Searching crystals of four elements for a target maximum zone-centre phonon frequency without LO shift

Which of 17 crystals of four elements has a maximum zone-centre phonon frequency without LO shift of 684.65 cm⁻¹, within 20.00 cm⁻¹? We calculated the maximum zone-centre phonon frequency without LO shift for one candidate at a time with PBEsol in the unnamed plane-wave code. Earlier calculations give the mean nearest-neighbour distance of each candidate:

```
candidate            mean nearest-neighbour distance (Å)
TaRuWC (P-6m2)                                      2.28
YInPt2P (P4/nmm)                                    2.63
ZrNb2VN4 (P3m1)                                     2.15
Sr2ZrTaO6 (I4/m)                                    2.14
HfTaNb2C4 (I-4m2)                                   2.23
HgPb2Te2Se (I4/mmm)                                 2.84
ZrHf2NbN4 (P4/mmm)                                  2.22
MgZrAl2O6 (P4/mmm)                                  1.95
Ba2TaFeO6 (Fm-3m)                                   2.17
GaAuPdSb (P3m1)                                     2.66
ZrNb2Pb3O9 (Cm)                                     2.13
Li4Ag2PbBi (R3m)                                    2.86
LaCrSbO (P4/nmm)                                    2.49
YScInN3 (I4mm)                                      2.25
Ga4SbAs2P (Cm)                                      2.42
Al5Ga2Sb2As5 (R3m)                                  2.49
AlGa2AsP2 (P3m1)                                    2.37
```

Among earlier results for crystals of four elements, those with a larger mean nearest-neighbour distance mostly have a lower maximum zone-centre phonon frequency without LO shift, which guides the choice here.

First up is ZrHf2NbN4: its maximum zone-centre phonon frequency without LO shift comes out at 592.72 cm⁻¹. Since the value falls short, we chose ZrNb2Pb3O9, with a smaller mean nearest-neighbour distance of 2.13 Å, and obtained 704.72 cm⁻¹. Linearly, the target should lie at a mean nearest-neighbour distance of about 2.15 Å. The nearest remaining crystal is ZrNb2VN4 (2.15 Å), which gives 672.99 cm⁻¹. So this is the one, and the search is complete after three runs.